### Finding the biaxial strain in the (0001) plane that gives Ga5As4P (R3m) a chosen minimum direct gap

The goal is to find the biaxial strain in the (0001) plane that gives Ga5As4P (R3m) a minimum direct gap of 0.958 eV, within 0.020 eV. Calculations with r2SCAN in VASP are used for this. The structures used here come from an earlier relaxation with PBEsol. The calculations can only be done at 0, +0.5, +1 and +1.5 %.

At 0 %, the first run gives 1.149 eV.

A value above the target at the end of the range leaves only one direction open. The run with +1 % comes next and gives 1.003 eV.

I drew a straight line through the last two results. It meets the target at about +1.31 %. The nearest setting is +1.5 %, which gives 0.902 eV.

Between +1 % and +1.5 % there is no further setting. The target of 0.958 eV lies between their two results. Still, both are outside the tolerance. Of the two, +1 % comes closest with 1.003 eV. A linear estimate gives about +1.22 % for the target.

The next table summarizes the runs. Each row is one run, in the order it was made.

| strain (%) | minimum direct gap (eV) |
|---|---|
| 0 | 1.149 |
| 1 | 1.003 |
| 1.5 | 0.902 |